Question: which biaxial strain in the (001) plane brings the maximum zone-centre phonon frequency without LO shift of Si3Sn (P-4m2) to 386.57 cm⁻¹, within 1.00 cm⁻¹? We use MACE-MPA-0 calculations in MACE 0.3.16 to find out. Only the settings -1.6, -0.8, 0, +0.8 and +1.6 % can be used for the runs.

The search starts at 0 %, with a result of 396.77 cm⁻¹.

The value is too high. We do not yet know the direction. A second run at -1.6 % gives 406.71 cm⁻¹.

A linear estimate from the last two runs gives about +1.64 %. The nearest setting available is +1.6 %. There we get 386.71 cm⁻¹.

This is within the tolerance, so the search ends.

All runs are collected in the following table, in the order in which they were made.

```
strain (%)	max. phonon at Γ, no LO shift (cm⁻¹)
0	396.77
-1.6	406.71
1.6	386.71
```